The biaxial strain in the (10-10) plane is sought at which BaGe3SnO9 (P-6c2) has a band gap of 2.51 eV, within 0.02 eV, using calculations with PBE+D3 in CP2K 2026.2. All structures used here had previously been relaxed with PBEsol. No settings other than 0, +1.2, +2.4 and +3.6 % were accessible to the calculations.

The first run, at 0 %, gives 2.89 eV. The value from the first run, made at an extreme setting, exceeds the target. With the search thus confined to one side, +1.2 % follows and gives 2.79 eV. A linear estimate from the last two runs puts the target near +4.6 %. The closest setting available is +3.6 %, which gives 2.51 eV. With this value inside the tolerance, no further runs are needed.

Each run described above appears in the table below, in the order carried out.

| strain (%) | band gap (eV) |
|---|---|
| 0 | 2.89 |
| 1.2 | 2.79 |
| 3.6 | 2.51 |